This search uses MACE-MPA-0 in MACE to calculate the longitudinal speed of sound of 16 crystals that contain gold, one at a time, until one comes to 3.5 km/s within 0.1 km/s.

The table below shows each candidate's volume per atom, as found in earlier calculations.

| candidate | structure | volume per atom (Å³) |
|---|---|---|
| In4AuPdSb4 | C222 | 25.861 |
| GaAu2BiO4 | P-3m1 | 15.509 |
| In2Au2Sn | P-3m1 | 24.656 |
| FeAu4 | R-3m | 17.097 |
| LaCeAu2Bi2Sb2 | Pmm2 | 26.925 |
| ZnAu2SiSe2S2 | C2 | 23.003 |
| Au3Pt | Cu3Au type | 17.415 |
| YCu3Au2O6 | C2/m | 15.329 |
| In2Au2SnSb | Amm2 | 25.840 |
| AgAu3Bi4O8 | Imm2 | 18.562 |
| In2Ni3Au | I4mm | 16.431 |
| AuPdSn2 | P-31m | 22.215 |
| Co3Au | Cu3Au type | 12.682 |
| ZnAu2O4 | I4_1/amd | 14.729 |
| ZnGaAu | half-Heusler | 19.273 |
| ScMnAu4 | C2/m | 18.069 |

Among crystals that contain gold, a larger volume per atom has mostly gone with a lower longitudinal speed of sound in earlier results. That is used here to pick candidates.

Candidate one is In2Au2Sn, and it gives 2.3 km/s.

The result is below the target. Moving to a smaller volume per atom, we try YCu3Au2O6 (15.329 Å³), which gives 3.8 km/s.

Using a linear estimate, a volume per atom of about 17.194 Å³ should hit the target. The best match left is FeAu4, with 17.097 Å³, and its result is 3.0 km/s.

By a straight line through the two latest points, the target corresponds to a volume per atom of about 15.992 Å³. We pick In2Ni3Au, at 16.431 Å³, and get 3.4 km/s.

This crystal fits the target, and the search ends here.